At which shear strain between [0001] and [11-20] does the minimum direct gap of Se (P3_121) come to 1.05 eV, within 0.01 eV? We answer this with HSE06@PBE calculations in GPAW. We take the crystal structures as relaxed with PBE+D3(BJ) and do not relax them again. Runs are available at 0, +1.2, +2.4 and +3.6 % and at no other setting.

A first calculation at +2.4 % gives 1.01 eV. Too low so far. Lacking a direction from a single run, we calculate at +3.6 % and obtain 0.98 eV. A straight line through the last two runs reaches the target at about +0.8 %. The nearest available setting, +1.2 %, gives 1.05 eV. That meets the target of 1.05 eV within the tolerance, and the search stops after three runs.